Goal: find the biaxial strain in the (0001) plane that brings the band gap of Sn3Se2S4 (P3m1) to 1.10 eV, give or take 0.01 eV. Method: LAK, code: VASP 6.6.1. We did not relax the structures again here. They come from an earlier relaxation with PBE+D3(BJ). The setup allows runs at 0, +1.2, +2.4 and +3.6 % and at nothing in between.

Starting point: 0 %, which gives 1.38 eV. Because the first run already used an extreme setting and its value was too high, the search can only move in one direction. We tried +1.2 % next, which gives 1.37 eV.

Right direction, too small a step. So we continue to +2.4 % and get 1.23 eV. A straight line through the last two runs reaches the target at about +3.5 %. The nearest setting we can use is +3.6 %, and it gives 1.10 eV. That is within the tolerance, so the search ends here.